Selection by effective hole mass from crystals that contain sulfur

This section searches 11 crystals that contain sulfur for an effective hole mass of 1.799 mₑ ± 0.050 mₑ. Calculations use LDA in Quantum ESPRESSO, one candidate at a time. Before the property calculations, each structure was relaxed with r2SCAN.

Table: band gap per candidate, from earlier calculations.

| candidate | band gap (eV) |
|---|---|
| Zr2Si2SO7 (Cm) | 2.72 |
| Mg2Zn2SeS3 (Pmm2) | 1.97 |
| CaS2 (I4/mmm) | 1.01 |
| Hf2Si2SO7 (Cm) | 3.32 |
| Pb5Te2SeS2 (I4mm) | 0.57 |
| Zn5SeS4 (I-4m2) | 1.62 |
| Li2GeS3 (Cmc2_1) | 2.29 |
| La2HSeSF (P3m1) | 1.73 |
| ZnH2SO5 (P-1) | 4.41 |
| Zn4SeS3 (Pmm2) | 1.54 |
| Na2GeS3 (Cmc2_1) | 2.19 |

The choice of the next candidate follows a trend seen in earlier results for crystals that contain sulfur: a larger band gap mostly comes with a larger effective hole mass.

First calculated: La2HSeSF, with an effective hole mass of 1.168 mₑ. This is too low, so a crystal with a larger band gap is next: Zr2Si2SO7, with 2.72 eV. It gives 1.566 mₑ. Fitting a straight line to the last two points gives a band gap of about 3.30 eV. Hf2Si2SO7, at 3.32 eV, is the nearest match left. It yields 1.510 mₑ. With Hf2Si2SO7, the search moved away from the target, showing that band gap is not all that counts. Since the value is below the target, ZnH2SO5 is chosen for its larger band gap (4.41 eV). Result: 1.769 mₑ. Search complete: this crystal meets 1.799 mₑ.